At which pressure does the minimum direct gap of H5C9Cl (P-1) reach 1.040 eV, within 0.030 eV? We answer this with rVV10 calculations in VASP. The search is limited to the settings 0, 2, 4 and 6 GPa.

At 0 GPa, the first calculation yields 1.125 eV. An extreme setting gives the first value, and that value is too high. The search therefore continues on the one remaining side with 2 GPa, which returns 0.991 eV. Both neighbouring settings, 0 GPa and 2 GPa, miss the tolerance, although their results lie on either side of the target of 1.040 eV. Of the two, 2 GPa is closer, with 0.991 eV. A linear estimate puts the target at about 1.3 GPa.